Choice of biaxial strain in the (0001) plane for a required mean nearest-neighbour distance in CaMg2As2 (P-3m1)

Task: find the biaxial strain in the (0001) plane at which the mean nearest-neighbour distance of CaMg2As2 (P-3m1) reaches 2.765 Å, within 0.002 Å. Calculations use PBE in GPAW. The run grid is fixed at -0.8, 0, +0.8 and +1.6 %. Points between these settings cannot be run.

First run, at +1.6 %: 2.780 Å.

It is known that stretching a crystal usually moves its atoms apart. The value is too high, so 0 % is the next setting. It gives 2.749 Å.

By a straight line through the last two results, the target lies at about +0.83 %. Closest setting: +0.8 %. It gives 2.765 Å.

This falls within the tolerance, and the search is done.